I search for the pressure at which the minimum direct gap of SnC (zinc blende) comes to 1.45 eV, accepting a deviation of 0.03 eV. Each run is a G0W0@PBE calculation in VASP. I did not relax the structures again, as this had been done beforehand with PBE. The settings available to me are 0, 4, 8 and 12 GPa, and nothing in between.

At 0 GPa I obtain 1.03 eV. Starting from the extreme setting gave a value that is too low, so I move inward to 4 GPa. The result is 1.24 eV. A linear estimate from the last two runs puts the target at about 8.0 GPa. I use the nearest setting, 8 GPa, and obtain 1.43 eV. This is within the tolerance, so the search ends here after three runs.